This section identifies which of 13 crystals that contain sulfur reaches a mean nearest-neighbour distance of 2.37 Å to within 0.02 Å. Each candidate is calculated in turn with OFR2 in VASP 6.6.1. The mean atomic mass, known beforehand for all candidates, is given in the table below.

| candidate | mean atomic mass (u) |
|---|---|
| Bi4TeSO4 (Cmmm) | 106 |
| HfS (NiAs type) | 105 |
| MgS (P6_3mc) | 28 |
| ZrSO (P4/nmm) | 46 |
| InCdPS (R3m) | 73 |
| MgPb2SeS2 (P-3m1) | 97 |
| Cd4Te2SeS (Cm) | 102 |
| Cd4TeSeS2 (Cm) | 90 |
| VS2 (rutile) | 38 |
| MgCdTeS (Cm) | 74 |
| NbS (NiAs type) | 62 |
| RuS2 (rutile) | 55 |
| Ba5Se4S (Immm) | 103 |

Among crystals that contain sulfur, a higher mean atomic mass mostly goes with a larger mean nearest-neighbour distance, according to earlier results. The search uses this trend.

As the first candidate, NbS has a mean nearest-neighbour distance of 2.51 Å. This is above the target, so a crystal with a lower mean atomic mass is next: ZrSO, with 46 u. It gives 2.37 Å. It is the crystal that was looked for, and the search ends here.